For Zn2Al5Cu3 (Cm), we look for the strain along [001] under uniaxial stress that brings the volume per atom to 14.50 Å³, allowing a tolerance of 0.01 Å³. Each run is a PBEsol calculation in VASP 6.6.1. The settings open to us are limited to -2.4, -1.2, 0, +1.2 and +2.4 %, so only these can be considered.

We begin at +1.2 %, which gives 14.55 Å³.

We know that stretching a crystal usually gives it more volume. With the current value too high, this points to 0 % as the next setting, and the run there gives 14.50 Å³.

This value is close enough to the target, so the search is finished.